# Films that contain tantalum selected by density of states near the Fermi level

This section identifies which of 17 films that contain tantalum has a density of states near the Fermi level of 1.33 states/eV per atom, within 0.04 states/eV per atom. The density of states near the Fermi level is calculated for one candidate at a time with PBE in GPAW.

Values of mean nearest-neighbour distance for the candidates, obtained in earlier calculations, are collected in the table below.

```
candidate,crystal structure,film,mean nearest-neighbour distance (Å)
TaNbN(100),P4/nmm,4.7 Å,2.0787
ZrTaB2(10-10),R-3m,4.8 Å,2.0949
TaW2Si6(001),Fmmm,6.9 Å,2.5561
HfTaAlC3(001),–,"10 Å, Al at the surface",2.1749
TiTaSiGe(010),Cm,3.6 Å,2.5762
HfTa2C3(10-10),P-3m1,5.5 Å,2.0478
Ta2W7(001),–,"14 Å, Ta at the surface",2.7428
Ta5Nb5Si3C2(11-20),–,"8 Å, C at the surface",2.2599
TaMo(110),–,"9 Å, Ta at the surface",2.7313
Ta2NbGe6(001),C222,20.4 Å,2.6412
TaNbP2(11-20),P-6m2,5.0 Å,2.5085
TiTaAl3Ag(010),Amm2,6.0 Å,2.7679
Ta3Nb(010),Cmmm,7.1 Å,2.8069
Ta2NbC3(001),I4/mmm,20.2 Å,2.1963
TiTa(110),–,"9 Å, Ti at the surface",2.7366
TaNb3Mn2(0001),–,"11 Å, Ta at the surface",2.6371
TiTa2C3(010),Immm,8.9 Å,2.1333
```

The choice of candidates rests on a trend seen in earlier results for films that contain tantalum, where a larger mean nearest-neighbour distance mostly comes with a higher density of states near the Fermi level.

The search begins with TaNbP2(11-20), whose density of states near the Fermi level comes out as 0.96 states/eV per atom.

A result below the target calls for a crystal with a larger mean nearest-neighbour distance. The next candidate, Ta3Nb(010) (2.8069 Å), gives 1.35 states/eV per atom.

This crystal is therefore the one sought, and the search ends.